We search 8 crystals of space group Cm for a minimum direct gap of 3.0 eV within 0.1 eV, running HSE06@PBE in GPAW for one candidate after another. Structure relaxation was done earlier, with r2SCAN.

The mean atomic mass of each candidate is already known:

| candidate | mean atomic mass (u) |
|---|---|
| Si4GeC5 | 24.5 |
| Zn5SeS4 | 53.4 |
| GaAlN2 | 31.2 |
| Al3GaSe6 | 62.4 |
| Al3In2As4P | 64.1 |
| InAlN2 | 42.5 |
| AlBAs2 | 46.9 |
| Zn4Te3S | 84.5 |

In earlier results for crystals of space group Cm, the minimum direct gap is mostly smaller where the mean atomic mass is higher. The search relies on this within these crystals.

1. We start with Zn4Te3S. Its minimum direct gap comes out as 1.5 eV.
2. That is too low, so a crystal with a lower mean atomic mass comes next: Zn5SeS4, with a mean atomic mass of 53.4 u. It gives 3.0 eV.

With this result, the sought crystal is found and the search is complete.